Objective: find the biaxial strain in the (001) plane at which the volume per atom of LaCeCo2Si2 (P4mm) reaches 18.142 Å³, within 0.010 Å³. Method: PBEsol calculations in VASP. Only the settings -1, -0.5, 0, +0.5 and +1 % can be run.

The first run, at 0 %, gives 18.269 Å³.

Value so far: too high. Known behaviour: stretching a crystal usually gives it more volume. Next setting: -0.5 %, result 18.199 Å³.

A straight line through the last two runs reaches the target at about -0.91 %. The nearest available setting is -1 %, which gives 18.137 Å³.

This is within tolerance of the target, and the search ends.